Which of the 13 crystals that contain magnesium has an effective electron mass of 0.17 mₑ, to within 0.02 mₑ? Calculations with r2SCAN in VASP answer this, taking one candidate at a time. Earlier calculations give the following values of band gap for the candidates.

```
candidate	structure	band gap (eV)
YMg2TaO6	P4/mmm	1.03
Mg5HgS6	P3m1	1.80
Mg2SiSnAs4	I-4	1.55
CsMgBiH6	P3m1	3.11
Ca2MgSe3	P-3m1	2.68
La2MgGeO6	P4/mmm	3.55
Mg2As2O7	C2/m	4.17
Mg2SiH2O5	Imm2	5.05
CaMgPb2P4	P222_1	0.81
Mg3Zn4HgS8	R3m	2.30
Mg3P2	P-3m1	1.63
Mg3Zn3In4N8	C2	0.31
MgZnSe2	R-3m	0.85
```

In earlier results for crystals that contain magnesium, the effective electron mass mostly rises with the band gap: a larger band gap goes with a larger effective electron mass. The candidates are chosen accordingly.

Calculation begins with Mg3Zn4HgS8, which gives 0.20 mₑ.

Since the value lies above the target, Mg5HgS6 is chosen for its smaller band gap of 1.80 eV. It yields 0.30 mₑ.

The result for Mg5HgS6 runs counter to the expected trend and moves away from the target, which shows that more than the band gap is involved. Further candidates are calculated. Since the value lies above the target, MgZnSe2 is chosen for its smaller band gap of 0.85 eV. It yields 0.24 mₑ.

The value is above the target, which calls for a smaller band gap. Mg3Zn3In4N8, at 0.31 eV, gives 0.06 mₑ.

A linear estimate gives about 0.64 eV for the band gap required. Among the candidates not yet calculated, CaMgPb2P4 is closest at 0.81 eV. Its result is 0.16 mₑ.

The tolerance is met, and this crystal is the one looked for. The search took five runs.